Picking a crystal by its electron affinity: a look at films with (11-20) faces

Here the goal is an electron affinity of 4.186 eV, to within 0.060 eV, and the candidates are 13 films with (11-20) faces. Using AM05 in SIESTA 5.4.2, we calculate them one at a time. The structures themselves were not relaxed in these calculations. That step had been done earlier with PBE.

We can start from earlier results, which give the following values of band gap for the candidates.

```
candidate          crystal structure              film  band gap (eV)
GaInP2(11-20)                   P3m1             8.1 Å            1.7
AlGaSbAs(11-20)                  R3m             6.4 Å            0.2
Ga2InSbAs2(11-20)               P3m1             4.3 Å            1.5
Al2GaP3(11-20)                  P3m1             5.8 Å            0.4
Al2Ga3Sb5(11-20)                 R3m             8.8 Å            0.8
CdZnS2(11-20)                   P3m1             6.0 Å            2.5
Si(11-20)                        R-3  11.8 Å, H-capped            0.6
Mg4CdSe5(11-20)                  R3m             4.3 Å            3.0
Si2GeSn(11-20)                  P3m1   6.1 Å, H-capped            1.9
Al2In3P5(11-20)                  R3m             4.1 Å            2.1
GaSe(11-20)                NiAs type             7.7 Å            0.8
In3As2P(11-20)                  P3m1             6.5 Å            0.6
AlAuO2(11-20)               P6_3/mmc             7.3 Å            0.7
```

Past results for films with (11-20) faces point the way, since a larger band gap in these crystals has mostly come with a smaller electron affinity.

The first candidate is GaInP2(11-20), with an electron affinity of 3.534 eV.

That falls short of the target, which points to a smaller band gap. The choice is AlAuO2(11-20), with a band gap of 0.7 eV, and it comes out at 4.184 eV.

So this is the crystal we set out to find, and it took two runs to get there.